Calculations with PBE in VASP 6.6.1 were used to establish at which biaxial strain in the (0001) plane the birefringence of Y2O3 (R-3c) comes to -0.0516, with a tolerance of 0.0010. No settings other than -1.5, -0.75, 0, +0.75 and +1.5 % are accessible in the calculations.

Starting at +1.5 % gave -0.0680. The first run was made at the extreme end of the available settings, and its result was too low. Only settings on one side therefore remain, and 0 % was taken next. It gave -0.0578. Joining the last two results by a straight line puts the target at roughly -0.91 %. At -0.75 %, the nearest available setting, the result was -0.0516. This lies within the tolerance, and the search was completed.

The sequence of runs is reproduced in the table that follows.

| strain (%) | birefringence, extraordinary less ordinary index |
|---|---|
| 1.5 | -0.0680 |
| 0 | -0.0578 |
| -0.75 | -0.0516 |